At what pressure does the effective electron mass of Y2PF3 (Cmmm) reach 0.864 mₑ, to within 0.005 mₑ? This is answered with a series of PBEsol calculations in SIESTA. Calculations can be carried out only at 0, 2, 4 and 6 GPa, so any answer is restricted to these settings.

Starting at 0 GPa gives a value of 0.970 mₑ.

The first run used a setting at the end of the available range, and its result was too high. Only settings on one side therefore remain, and the next to try is 2 GPa, which gives 0.925 mₑ.

The last two runs, joined by a straight line, point to about 4.7 GPa. Running at the nearest available setting, 4 GPa, gives 0.906 mₑ.

The change was in the right direction but too small, so we go further, to 6 GPa, which yields 0.867 mₑ.

With this value inside the tolerance, the workflow finishes.